Which of these 12 crystals that contain gallium has a band gap of 2.8 eV, give or take 0.1 eV? One candidate at a time, r2SCAN calculations in VASP 6.6.1 answer that.

For each candidate, the mean nearest-neighbour distance is available from earlier calculations:

| candidate | structure | mean nearest-neighbour distance (Å) |
|---|---|---|
| GaSbAsP | R3m | 2.492 |
| Ga4CoIr3 | Im-3m | 2.599 |
| Ga3AlN4 | C2/m | 2.062 |
| Sc6GaInN8 | C2 | 2.217 |
| GaIn2 | P-62m | 3.028 |
| Al3GaO6 | R3 | 1.867 |
| YAl4Ga3N8 | Cm | 1.918 |
| LaGa2 | Imma | 2.815 |
| Ga2O3 | R3m | 1.945 |
| AlGaBi2Sb4 | I-42m | 2.781 |
| GaInBP3 | Imm2 | 2.243 |
| GaIr | R-3m | 2.615 |

The choice is guided by a trend seen in earlier results for crystals that contain gallium: a larger mean nearest-neighbour distance mostly goes with a smaller band gap.

Starting with LaGa2, the result is 0.0 eV. That is too low, so a crystal with a smaller mean nearest-neighbour distance comes next: Sc6GaInN8, whose mean nearest-neighbour distance is 2.217 Å. It gives 1.3 eV. To bring the value up, Al3GaO6 is next, as its mean nearest-neighbour distance is smaller (1.867 Å). The result is 5.7 eV. Based on a straight line through the previous two results, a mean nearest-neighbour distance of about 2.098 Å should do it. That makes Ga3AlN4 (2.062 Å) the best choice left, and it gives 1.9 eV. Drawing a straight line through the last two points, the target sits near a mean nearest-neighbour distance of 2.016 Å. The closest remaining candidate is Ga2O3 at 1.945 Å, which gives 2.6 eV. A straight line through the last two results puts the target at a mean nearest-neighbour distance of about 1.912 Å. Of those left, YAl4Ga3N8 comes nearest (1.918 Å), and it gives 2.8 eV. It falls within the tolerance, so the crystal has been found.